The question is at which share of Ge replaced by Si the shear modulus of NbCoGe (half-Heusler) comes to 109.7 GPa, within 0.5 GPa. It was answered by calculations with PBEsol using GPAW. Only the values 0, 25, 50, 75 and 100 % can be sampled in the calculations.

The search was begun at 100 %, where 115.4 GPa was obtained. Since the first run, at the outermost setting, gave too high a value, only one direction was left open. Accordingly, 75 % was examined next, and 113.3 GPa was obtained. According to a straight line through the two latest results, the target lies at about 32 %. At 25 %, the nearest possible setting, 108.7 GPa was obtained. With the target enclosed by the runs at 25 % and 75 %, the setting 50 % was chosen in between. It yielded 111.1 GPa. No setting was found to meet the target. Results for 25 % and 50 %, which are adjacent among the available settings, enclose 109.7 GPa, yet both lie outside the tolerance. Linear interpolation places the target near 35 %. The closest result, 108.7 GPa, was obtained for 25 %.